### Finding the right biaxial strain in the (0001) plane for a target band gap in SiSnC2 (P3m1)

At which biaxial strain in the (0001) plane does the band gap of SiSnC2 (P3m1) come to 1.05 eV, within 0.02 eV? I tried to answer this with RPBE calculations in VASP. Before these calculations, I had relaxed the crystal structures with PBE. I could only run the calculations at -2.4, -1.2, 0, +1.2 and +2.4 %, so the answer has to come from those settings.

The first calculation, at 0 %, comes out at 1.14 eV. Too high, but a single run does not show which way the value moves. A second run at +1.2 % gives 1.19 eV. A straight line through the last two runs reaches the target at about −2.2 %. The nearest setting available is −2.4 %, and it gives 0.90 eV.

The target falls somewhere between −2.4 % and 0 %. At −1.2 %, between the two, I get 1.04 eV. Since this is within the tolerance, there was no need for another run. If I interpolate between my runs, the value should be exactly 1.05 eV near −1.08 %.